Finding a target shear modulus among crystals of four elements

We calculate the shear modulus of 15 crystals of four elements one by one with PET-OMat-S in UPET until one lands within 5.0 GPa of 36.3 GPa. For each candidate, the volume per atom is known from earlier calculations and appears in the following table.

```
candidate           volume per atom (Å³)
Li4ZnIn2Co (R3m)                   15.95
InFeBi2O6 (R3)                     13.92
FeCo2PdB4 (Pm)                      8.46
Al2CuAsTe2 (I-4m2)                 26.41
NiPdSiGe (P4mm)                    13.90
NiPd2RuSi8 (Cm)                    15.17
Mg6Zn2AlN (P4/mmm)                 21.60
Al2Ga3Sb2P3 (R3m)                  24.38
ZrTaCo4Si4 (Cmmm)                  13.15
YScAl2N4 (R3m)                     10.75
TiNbSi3Ge (C2)                     14.95
Na4MnNiCl8 (P2/m)                  22.45
ZrHf2CN2 (I4/mmm)                  12.13
NaAg2PS4 (I-42m)                   22.91
VMoSi3Ge (Amm2)                    13.72
```

Earlier results for crystals of four elements show that a larger volume per atom mostly goes with a lower shear modulus. This guides the choice of the next candidate.

We start with VMoSi3Ge, which gives 130.4 GPa. That is too high, so the next candidate has a larger volume per atom: Al2Ga3Sb2P3, at 24.38 Å³. It gives 33.8 GPa. This crystal meets the target of 36.3 GPa, so the search ends after two runs.